### A target minimum direct gap among crystals that contain tellurium

Which of 8 crystals that contain tellurium has a minimum direct gap of 1.000 eV, within 0.040 eV? Candidates are calculated one at a time, using r2SCAN+D3(BJ) in VASP 6.6.1.

The table lists the mean nearest-neighbour distance for each candidate. The values come from earlier calculations.

```
candidate    structure  mean nearest-neighbour distance (Å)
WMoTe4              Cm                                2.719
GaTeCl            Pnnm                                2.335
Zn4Te3Se          Pmm2                                2.540
Ga4TeSe3            Cm                                2.467
ZnTe          wurtzite                                2.631
Bi5SbTe7Se2       P3m1                                3.045
ZrTeSe          P6_3mc                                2.774
MoTe4Br            P-1                                2.757
```

Earlier results cover crystals that contain tellurium. In these, the minimum direct gap is mostly smaller where the mean nearest-neighbour distance is larger. The search uses this as a guide.

1. The opening candidate, ZrTeSe, yields 0.862 eV.
2. Too low. WMoTe4, with a smaller mean nearest-neighbour distance of 2.719 Å, comes next. It yields 1.142 eV.
3. The linear estimate calls for a mean nearest-neighbour distance near 2.747 Å. The closest remaining candidate is MoTe4Br, with 2.757 Å. The result is 1.020 eV.

This is the crystal sought. The search ends after three runs.